### Going through crystals that contain nickel for one with the wanted longitudinal speed of sound

We want a crystal with a longitudinal speed of sound of 4.454 km/s, within 0.100 km/s, from a list of 13 crystals that contain nickel. Method: PBEsol, program: Quantum ESPRESSO, one candidate per run.

Below is the mean nearest-neighbour distance per candidate, as found in earlier calculations.

```
candidate              mean nearest-neighbour distance (Å)
VNi2 (Immm)                                         2.4874
ScNi2 (cubic Laves)                                 2.5463
InNi (P6/mmm)                                       2.6055
TiNiSi (half-Heusler)                               2.3886
Al2NiRu (P4/mmm)                                    2.5331
Ni3Pt (Cu3Au type)                                  2.5462
CaNi2As2 (I4/mmm)                                   2.4950
HfNi2 (cubic Laves)                                 2.5540
NiHg3 (Cu3Au type)                                  2.9449
NiCu2Hg (P4/mmm)                                    2.6257
NiPd (P4/mmm)                                       2.5903
HfNi (Cmcm)                                         2.6074
TiNi3 (Cu3Au type)                                  2.5166
```

The choice is guided by earlier results for crystals that contain nickel, where a larger mean nearest-neighbour distance mostly came with a lower longitudinal speed of sound. NiPd goes first and gives 5.454 km/s. Too high, so we chose NiCu2Hg, with a larger mean nearest-neighbour distance of 2.6257 Å. It gives 4.424 km/s. NiCu2Hg does it, with 4.424 km/s. That is two runs in total.